Calculations with PBE in VASP serve to determine the shear strain between [010] and [100] at which Al6GaAs6P (Imm2) reaches a band gap of 1.37 eV, within 0.01 eV. Calculations can be carried out only at the following settings: 0, +1.5, +3 and +4.5 %.

The first run, at 0 %, gives 1.41 eV. With the first run at the end of the available range and its result too high, all remaining candidates lie on one side. +3 % is tried next and gives 1.31 eV. Next, a linear estimate through the last two runs gives about +1.2 %, so the run is made at +1.5 %, the nearest available. It gives 1.37 eV. This meets the target of 1.37 eV within the tolerance, and no further runs are needed after three runs.